I want to find the biaxial strain in the (11-20) plane at which Ni3S2 (R32) has a volume per atom of 13.492 Å³, within 0.020 Å³. For this, I run PET-MAD-S 1.6 calculations in UPET 0.3.1. My calculations are restricted to the settings 0, +1.2, +2.4 and +3.6 %, so I cannot evaluate any value in between.

I start at 0 %. The result is 13.145 Å³. The result so far is too low. Since stretching a crystal usually gives it more volume, I move to +2.4 %, which gives 13.485 Å³. This is close enough to 13.492 Å³, so no further run is needed.